At which biaxial strain in the (11-20) plane does the density of Ir (hcp) come to 21.79 g/cm³, within 0.05 g/cm³? This question is addressed by OFR2 calculations performed with VASP 6.6.1. The settings considered here are limited to 0, +1.2, +2.4 and +3.6 %.

At 0 %, the first run returns 22.47 g/cm³. The result to date is too high. It is established that stretching a crystal usually lowers its density, so the search continues with +2.4 %, for which a value of 21.78 g/cm³ is obtained.

The target is reproduced within the tolerance, and the search terminates at this point. Interpolating between the calculated points, the target of 21.79 g/cm³ itself would be attained at about +2.37 %.